# Finding a crystal with the wanted mean nearest-neighbour distance among crystals that contain germanium

Which of 10 crystals that contain germanium has a mean nearest-neighbour distance of 2.48 Å, within 0.03 Å? We calculate the mean nearest-neighbour distance one candidate at a time with r2SCAN in the unnamed code. We start from the mean atomic mass, already known for all candidates:

| candidate | structure | mean atomic mass (u) |
|---|---|---|
| GeSnS4 | P-42_1m | 53 |
| MgGeBiN | P3m1 | 80 |
| MgGePN | P3m1 | 35 |
| Si5Ge2Sn | Cm | 51 |
| Si4GeC | P-1 | 33 |
| ZrSiGe2O8 | P2/m | 33 |
| TiNi4Ge3 | Im-3m | 63 |
| Hf3GeO8 | C2/m | 61 |
| CdGeAs2 | I-42d | 84 |
| MgGe2O5 | Cmcm | 31 |

The choice of candidates follows earlier results for crystals that contain germanium, in which those with a higher mean atomic mass mostly show a larger mean nearest-neighbour distance. Our first calculation, for Si5Ge2Sn, yields 2.40 Å. The value falls short, and GeSnS4 (mean atomic mass 53 u, which is higher) comes next, giving 2.37 Å. The result for GeSnS4 runs against the rule of thumb, so other factors besides the mean atomic mass play a part. We need a higher result, so we take Hf3GeO8, with a higher mean atomic mass of 61 u. The calculation gives 1.98 Å. Contrary to the rule of thumb, the value for Hf3GeO8 lies further off, so the mean atomic mass is not the whole story. We need a higher result, so we take CdGeAs2, with a higher mean atomic mass of 84 u. The calculation gives 2.50 Å. This crystal matches the target of 2.48 Å, and the search ends.